Our question concerns AlSb (Pmmn): which biaxial strain in the (100) plane yields a Fermi velocity of 7.475 ×10⁵ m/s within 0.010 ×10⁵ m/s? We proceed by running PBEsol calculations in SIESTA. Since calculations could be done at -1.6, -0.8, 0, +0.8 and +1.6 % only, the question must be answered among these values.

A first calculation at 0 % yields 7.323 ×10⁵ m/s.

This is too low, and a single run does not tell us which way to move, so a second run is made at -1.6 %. It gives 7.214 ×10⁵ m/s.

A straight line through the last two runs reaches the target at about +2.23 %. The nearest available setting is +1.6 %, which gives 7.468 ×10⁵ m/s.

Since this is within the tolerance of the target value, the search is complete after three runs.